Using VASP 6.6.1 with PBEsol, 10 crystals of space group R3m that contain selenium are screened one at a time for a mean nearest-neighbour distance of 2.46 Å, within 0.02 Å. For guidance, the table gives the already known mean atomic mass of every candidate.

| candidate | mean atomic mass (u) |
|---|---|
| SnPb3Se4 | 132.02 |
| CoCuTeSe | 82.26 |
| MgZnSe2 | 61.91 |
| MgCd4SeS4 | 68.12 |
| Zn2Hg3Se2S3 | 98.67 |
| Zn4CdSeS4 | 58.11 |
| HgPb3Se4 | 142.26 |
| Be3CdSe2S2 | 45.19 |
| Cd2Hg6Te6SeS | 144.06 |
| MgSiSeC | 35.84 |

As earlier results for crystals of space group R3m that contain selenium show, a higher mean atomic mass usually means a larger mean nearest-neighbour distance. Candidates are chosen with this in mind.

Starting with Be3CdSe2S2 gives a mean nearest-neighbour distance of 2.19 Å. That is too low, so a crystal with a higher mean atomic mass is next: CoCuTeSe, with a mean atomic mass of 82.26 u. It gives 2.48 Å. This is the crystal the search was looking for, so it ends here.